## Screening crystals that contain aluminium for a chosen value of the minimum direct gap

Among 15 crystals that contain aluminium, we look for one with a minimum direct gap of 2.24 eV, within 0.10 eV. Each candidate is calculated in turn, using LDA in GPAW. We take the structures as relaxed with r2SCAN, a separate method from the one behind the tabulated values.

As a guide, the following table lists the mean atomic mass of each candidate, which is known beforehand.

```
candidate        structure  mean atomic mass (u)
Al4Cu2AsPSe4          C222                 54.73
AlGa7N8                 Cm                 39.19
Al2CuAgTe4             I-4                 91.97
Li3AlGa2Se3S3           Cm                 43.36
AlGa2InP4               Cm                 50.64
AlCuO2            P6_3/mmc                 30.63
La2YAlO6             P-6m2                 48.97
AlAs           zinc blende                 50.95
Al2AsP                 R3m                 39.96
AlTlCdTe4              I-4                122.02
Al2PbB2O7              R32                 32.90
SrHfAl2O6           P4/mmm                 41.61
HfAlGaMoO8              Cm                 41.59
Al2BP3               I-4m2                 26.28
AlIn3AsP3             P3m1                 67.41
```

For crystals that contain aluminium, previous results suggest that the minimum direct gap is mostly smaller where the mean atomic mass is higher. The choice is guided by this.

The search begins with Al2AsP, which gives 2.12 eV. The result lies below the target. We therefore move to AlGa7N8, with a lower mean atomic mass of 39.19 u, and obtain 2.28 eV. This is the crystal we were looking for, and the search ends here.